We look for a density of states near the Fermi level of 1.04 states/eV per atom, within 0.03 states/eV per atom, among 12 crystals of space group Pm-3m that contain carbon, calculating one candidate at a time with PBEsol in GPAW.

We start from the mean nearest-neighbour distance values of the candidates, which come from earlier calculations:

```
candidate  mean nearest-neighbour distance (Å)
Mn3GeC                                    2.03
Zr3HfC4                                   2.33
Ti4C3N                                    2.14
TaNb3C4                                   2.22
Hf3VC4                                    2.26
V4C3N                                     2.06
Hf3AlC                                    2.40
GaFe3C                                    2.02
W3SnC                                     2.27
Mn3ZnC                                    2.05
TiCo3C                                    2.01
Ti3TaC4                                   2.17
```

We can use a trend from earlier results: in crystals of space group Pm-3m that contain carbon, a larger mean nearest-neighbour distance usually comes with a lower density of states near the Fermi level.

The calculation for Mn3ZnC, the first candidate, gives 1.00 states/eV per atom.

The result is below the target, so we move to a smaller mean nearest-neighbour distance. The crystal Mn3GeC, at 2.03 Å, gives 0.64 states/eV per atom.

Against the rule of thumb, Mn3GeC took us away from the target. The mean nearest-neighbour distance alone does not decide the result, so the search goes on. Since the value is too low, the next candidate has a smaller mean nearest-neighbour distance: TiCo3C with 2.01 Å, giving 1.03 states/eV per atom.

That matches 1.04 states/eV per atom closely enough, and we have found our crystal.